The strain along [001] under uniaxial stress at which TiC (rock salt) reaches a target volume per atom

The volume per atom of TiC (rock salt) is to be brought to 10.250 Å³, within 0.010 Å³, by adjusting the strain along [001] under uniaxial stress. Each setting is calculated with PBE using VASP. Calculations are available only at the following settings: -2, -1, 0, +1 and +2 %.

A first calculation at 0 % gives 10.187 Å³. The next run uses +2 % and gives 10.313 Å³. This choice follows from the value so far being too low, since stretching a crystal usually gives it more volume. On a straight line through the two latest runs, the target falls at about +1.0 %. At +1 %, the nearest setting, the value is 10.250 Å³. As this falls within the tolerance, the search is complete.